Finding the thickness of a film with (010) faces that gives NbW (Cmmm) a chosen work function

At which thickness of a film with (010) faces does the work function of NbW (Cmmm) reach 4.695 eV, within 0.003 eV? Calculations with PBEsol in GPAW 26.7.0 answer this. Calculations are available only at 6.8, 9, 11.3 and 13.5 Å.

The first result, at 9 Å, is 4.704 eV.

This is too high, and one run does not show which way to go, so a second run follows at 6.8 Å. It gives 4.777 eV.

Reversing direction, a run at 11.3 Å gives 4.697 eV.

That lies close enough to the target of 4.695 eV, and the search stops here.